The question is at which pressure the Young's modulus of GaSb (zinc blende) reaches 80.69 GPa, within 0.40 GPa. Calculations with PBEsol in Quantum ESPRESSO answer it. Calculations are available only at 0, 1, 2, 3 and 4 GPa.

At 0 GPa, the first run yields 77.63 GPa. The value from the first run, made at an extreme setting, lies below the target. With the search thus confined to one side, 1 GPa follows and gives 80.93 GPa. This falls within the tolerance, which concludes the search. Interpolation between the runs puts exactly 80.69 GPa at about 0.93 GPa.